# Step by step: choosing the strain along [010] under uniaxial stress for a wanted volume per atom in Ta2VMoP4 (Pm)

Here we want to know what strain along [010] under uniaxial stress brings the volume per atom of Ta2VMoP4 (Pm) to 14.767 Å³, within a tolerance of 0.020 Å³. Each step is a calculation with PET-OMAD-S using UPET 0.3.1. You cannot pick any value you like here. Runs are possible at -2, -1, 0, +1 and +2 %, and at no other settings.

At 0 %, the first run comes out at 14.737 Å³. So far the value is too low. Since stretching a crystal usually gives it more volume, the next setting should lie on the side this points to, so we try +2 %. It gives 14.890 Å³. Since the results at 0 % and +2 % fall on either side of the target, +1 % is a sensible next step. It gives 14.814 Å³. Neighbouring settings 0 % and +1 % bracket the target of 14.767 Å³, yet neither comes within the tolerance, so no setting works here. Of the two, 0 % comes closest, giving 14.737 Å³. Drawing a straight line between the two results, we would reach the target at about +0.4 %.